There are 11 crystals that contain aluminium to choose from, and the target is a formation energy of -0.85 eV/atom, within 0.03 eV/atom. Each candidate gets its own PBEsol calculation in VASP.

Earlier calculations already give the volume per atom of each candidate, as the table shows.

| candidate | volume per atom (Å³) |
|---|---|
| Al2CuAu (P-3m1) | 16.471 |
| AlGa2SbAs2 (Pmn2_1) | 24.636 |
| RbKAl2H8 (Cmmm) | 11.838 |
| AlCd2AgSe4 (I-42m) | 26.134 |
| Ti5Al2C3 (R-3m) | 12.910 |
| Al3Ga2InPN5 (Cm) | 12.989 |
| Al7Sb6As (R3m) | 28.402 |
| Al3CoIr2 (P-3m1) | 12.784 |
| YSc3Al3N7 (R3m) | 10.391 |
| Al3Pt (R-3m) | 15.585 |
| Al8CuIr2Ru (Cmmm) | 16.646 |

A useful pattern holds for crystals that contain aluminium in earlier results: a larger volume per atom mostly comes with a higher formation energy.

1. Starting with Al2CuAu, the calculation gives -0.22 eV/atom.
2. Too high, then. Next is YSc3Al3N7, whose volume per atom of 10.391 Å³ is smaller, and it yields -1.63 eV/atom.
3. A straight line through the last two results puts the target at a volume per atom of about 13.754 Å³. Of the candidates left, Al3Ga2InPN5 comes nearest (12.989 Å³), and it gives -0.65 eV/atom.
4. A linear estimate aims at a volume per atom of about 12.459 Å³, and Al3CoIr2, at 12.784 Å³, is the nearest candidate remaining. It gives -0.84 eV/atom.

This is the crystal the search was looking for, found after four runs.